This section determines the biaxial strain in the (111) plane required for LiGa3 (Cu3Au type) to reach a density of 5.361 g/cm³ within 0.007 g/cm³. All runs were performed in GPAW at the PBE level. No settings other than -2.4, -1.6, -0.8 and 0 % are accessible in the calculations.

The first run, at 0 %, gave 5.275 g/cm³.

It is known that stretching a crystal usually lowers its density. Because the current value is too low, −0.8 % was chosen next, and it yielded 5.310 g/cm³.

From a straight line through the last two points, the target is expected at approximately −1.97 %, so the nearest available setting, −1.6 %, was used next, giving 5.357 g/cm³.

The required value of 5.361 g/cm³ is reproduced within the tolerance. No further settings were tried.